Let's find which pressure brings the density of ZrHfSe2O2 (Pmm2) to 6.51 g/cm³, within 0.03 g/cm³. The calculations use vdW-DF-cx in SIESTA 5.4.2. The set of possible runs is limited to 0, 2.5, 5 and 10 GPa.

So first we try 5 GPa. That gives 6.75 g/cm³. The current value is too high. It is known that pressure raises the density. Following that, the next setting is 0 GPa, with a result of 6.45 g/cm³.

The runs at 0 GPa and 5 GPa lie on either side of the target. A setting in between, 2.5 GPa, gives 6.60 g/cm³. Neither 0 GPa nor 2.5 GPa gives a result within the tolerance of the goal, even though 6.51 g/cm³ lies between them and they are neighbours. The closer one is 0 GPa, which gives 6.45 g/cm³. Interpolating linearly between the two results, we would expect to reach the target at about 1.0 GPa.